This brief looks among 13 crystals that contain platinum for one with a volume per atom of 13.90 Å³, with a tolerance of 0.40 Å³. Runs use PBEsol in VASP, one candidate at a time. Each candidate's mean atomic mass is known in advance. The table gives it.

| candidate | structure | mean atomic mass (u) |
|---|---|---|
| LiInPt2 | P4/mmm | 127.98 |
| Ti4PdPt3Ge4 | P-43m | 97.80 |
| PdPtTe4 | P-3m1 | 135.32 |
| CaCu4Pt | P-6m2 | 81.56 |
| Pt3Sn | P6_3/mmc | 175.99 |
| Pd2PtTe6 | R-3 | 130.39 |
| Hg2Pd3PtTe6 | C2/m | 140.09 |
| Mn2FePt3 | Pmmm | 125.16 |
| MnNi6Pt | Pmm2 | 75.27 |
| CoNi2Pt2Si4 | P3m1 | 75.42 |
| NaPt2 | cubic Laves | 137.72 |
| VPd2Pt2Ge | Pmmm | 121.10 |
| CoPt3Si3Ge | Pm | 100.13 |

Among crystals that contain platinum, a higher mean atomic mass has mostly gone with a larger volume per atom in earlier results. This guides which candidate I try next.

The first candidate is Hg2Pd3PtTe6, and its volume per atom comes out as 23.97 Å³.

The result is above the target. Next is CoNi2Pt2Si4, whose mean atomic mass is lower at 75.42 u. It gives 13.74 Å³.

The result is close enough to 13.90 Å³. I take this crystal as the answer.